We sought the biaxial strain in the (110) plane at which the mean nearest-neighbour distance of Mn2AlGaGe2 (P4mm) reaches 2.491 Å, within 0.002 Å. The mean nearest-neighbour distance was calculated with PBEsol in GPAW 26.7.0. Only -2.4, -1.6, -0.8 and 0 % are available as settings for the runs.

A first calculation at 0 % yields 2.506 Å. The current result is too high. Because stretching a crystal usually moves its atoms apart, the search moved to -1.6 %, which gave 2.478 Å.

The linear estimate is -0.86 %. The nearest setting we can use is -0.8 %. It gives 2.491 Å. This is within the tolerance, and the search ends.

We list the runs in the table below. They appear in the order in which they were made.

| strain (%) | mean nearest-neighbour distance (Å) |
|---|---|
| 0 | 2.506 |
| -1.6 | 2.478 |
| -0.8 | 2.491 |